At which share of Pb replaced by Cd does PbTe (rock salt) reach a mean nearest-neighbour distance of 3.054 Å, within 0.010 Å? We settle this with PBEsol calculations done in VASP. The calculations can be done at 0, 25, 50, 75 and 100 % and at no other settings.

Our first calculation was done at 0 %. It gives 3.222 Å. The first run already used the setting at the end of the range, and its value came out too high. Only settings on one side remain, so the next run used 25 %, which gave 3.170 Å.

From a linear estimate through the last two points, the target lies near 81 %. We ran the closest available setting, 75 %, and obtained 3.057 Å. That meets the target of 3.054 Å within the tolerance, which ends the search after three runs.